Which of 12 crystals of space group Cm has an estimated Vickers hardness of 5.5 GPa, within 0.4 GPa, is determined with PET-OMat-S+D3(BJ) in UPET, the estimated Vickers hardness being calculated for one candidate at a time. Earlier calculations give the following values of the bulk modulus for the candidates.

| candidate | bulk modulus (GPa) |
|---|---|
| Al2Ga5InSb8 | 50.08 |
| Al2Ga5InP8 | 80.45 |
| AlGaInAs3 | 63.24 |
| Al3In3As2P4 | 71.08 |
| AlGaInN3 | 162.68 |
| Al2Ga5InAs8 | 64.93 |
| Si7SnC8 | 202.11 |
| AlGaIn4As3P3 | 63.02 |
| Al2GaIn2N5 | 160.17 |
| Al2In4As3P3 | 64.50 |
| Ga5As4P | 68.32 |
| In3SbAs2 | 49.32 |

It is known from earlier results for crystals of space group Cm that the estimated Vickers hardness is mostly higher when the bulk modulus is higher. The search is directed accordingly.

The search starts with Si7SnC8, giving 24.7 GPa. This is too high, so a crystal with a lower bulk modulus is taken next: In3SbAs2, with 49.32 GPa. It gives 3.3 GPa. From a linear estimate through the last two results, the target corresponds to a bulk modulus of about 65.03 GPa. The closest remaining candidate is Al2Ga5InAs8, with 64.93 GPa, which yields 5.5 GPa. Al2Ga5InAs8 meets the target with 5.5 GPa, after three runs.